Which of 10 crystals that contain silver has a formation energy of -0.9929 eV/atom, within 0.0600 eV/atom? The formation energy is calculated with PBE in VASP, one candidate at a time.

Each candidate's mean atomic mass is already available, as the table shows.

| candidate | structure | mean atomic mass (u) |
|---|---|---|
| CrAg6SiO8 | R3 | 53.5 |
| AgAu2Sb2 | I4/mmm | 149.1 |
| KTaAg2S4 | I-42m | 70.5 |
| Ag12Sn3Sb | Pmm2 | 110.8 |
| CsKScAgCl6 | F-43m | 53.8 |
| TiAgRu2 | I-4m2 | 89.5 |
| In2AgAu5O4 | Pm | 115.5 |
| AlGaAg2S4 | I-4 | 55.1 |
| Li7AgO4 | R-3m | 18.4 |
| TaAgS3 | R3c | 77.0 |

For crystals that contain silver, earlier results show that mean atomic mass and formation energy mostly rise together: a higher mean atomic mass usually means a higher formation energy. The choice follows from this. For the first candidate, In2AgAu5O4, the calculation gives -0.1422 eV/atom. Since the value is too high, we choose KTaAg2S4, whose mean atomic mass is lower, at 70.5 u. Its result is -0.7206 eV/atom. A linear estimate based on the last two results points to a mean atomic mass of about 49.3 u. We take CrAg6SiO8, whose mean atomic mass of 53.5 u is closest among those left, and get -1.0094 eV/atom. This crystal meets the target of -0.9929 eV/atom within the tolerance, so it is the one we wanted.